Finding the share of In replaced by Ga that gives Sc2AlInN4 (P2/m) the wanted band gap

We looked for the share of In replaced by Ga at which the band gap of Sc2AlInN4 (P2/m) comes to 1.60 eV, give or take 0.03 eV. All runs were done with r2SCAN in VASP 6.6.1. Runs exist for 0, 33.3, 66.7 and 100 % and for no other settings.

We start at 66.7 %, which gives 1.67 eV. The target is lower than that, but one point isn't enough to know which way to go. A run at 0 % gives 1.80 eV.

Wrong direction. A run on the other side, at 100 %, comes out at 1.51 eV. This search has no setting that works. The target of 1.60 eV sits between the results for 66.7 % and 100 %, which are next to each other among the available settings, and neither is close enough. Of the two, 66.7 % comes nearest with 1.67 eV. A linear interpolation gives about 81 % for the target.

Here are all the runs described above, in the order they were made.

| share replaced (%) | band gap (eV) |
|---|---|
| 66.7 | 1.67 |
| 0 | 1.80 |
| 100 | 1.51 |